## Screening of crystals that contain indium for a chosen value of the band gap

Using Quantum ESPRESSO 7.5 at the PBEsol level, I search 11 crystals that contain indium for a band gap of 1.460 eV, with a tolerance of 0.060 eV, calculating one candidate at a time.

Earlier calculations give the formation energy for each candidate, as summarised below.

```
candidate     structure  formation energy (eV/atom)
YSc3Al3In2N9       P31m                      −1.229
ScZnInO4            R3m                      −2.253
InSbS2             R-3m                      −0.298
Sc2GaInN4          P4mm                      −1.012
ScInO3            P-3m1                      −2.526
AlGaIn2Sb4          I-4                      −0.098
Al2Ga3InAs5P         Cm                      −0.336
YGa2In3N6          Amm2                      −0.231
In8SbAs2P5          R3m                      −0.164
Zn2Al3InO8           Cm                      −2.191
Y2Sc2AlInN6        P2/m                      −1.371
```

Among crystals that contain indium, a higher formation energy has mostly gone with a smaller band gap in earlier results, and I rely on this to choose among the candidates. A first calculation for Sc2GaInN4 yields 0.265 eV. Too low. A crystal with a lower formation energy comes next, namely ScZnInO4 at −2.253 eV/atom, which gives 1.833 eV. Following a straight line through the last two results, the target should lie near a formation energy of −1.958 eV/atom. The closest remaining candidate, Zn2Al3InO8 at −2.191 eV/atom, gives 1.461 eV. The value agrees with 1.460 eV within the tolerance, so this crystal is the answer to the search.